Tuning the mean nearest-neighbour distance of BP (zinc blende) by thickness of a film with (110) faces

This exercise finds the thickness of a film with (110) faces giving BP (zinc blende) a mean nearest-neighbour distance of 1.9192 Å, within 0.0009 Å. All runs are PBEsol+D3(BJ) calculations in the unnamed plane-wave code. The choice of settings is limited to 6.4, 8, 9.6 and 11.3 Å.

At 6.4 Å, the first calculation yields 1.9018 Å. The first result, taken at an end of the range, was too low. This leaves only one direction open. Running with 8 Å gives 1.9116 Å.

The step helped but was too small. At 9.6 Å the result is 1.9147 Å. The last step went the right way but not far enough. The next run, at 11.3 Å, gives 1.9192 Å. This meets the target of 1.9192 Å within the tolerance, and the search stops.